The task is to find the share of Se replaced by S that brings the volume per atom of GaIn3Se4 (Pm) to 26.52 Å³, within 0.20 Å³. Each run is a PET-OMat-S+D3(BJ) calculation in UPET. Runs are available only at 0, 25, 50, 75 and 100 %.

The search starts at 75 %, which gives 25.74 Å³.

The value lies below the target. One point does not fix the direction. So we try 25 % next, which gives 27.30 Å³.

The last two runs define a straight line. That line hits the target at roughly 50 %. The run at 50 %, the nearest setting, gives 26.48 Å³.

This meets the target within the tolerance. The search took three runs.

For reference, the next table gathers all of these runs in the order in which they were done.

| share replaced (%) | volume per atom (Å³) |
|---|---|
| 75 | 25.74 |
| 25 | 27.30 |
| 50 | 26.48 |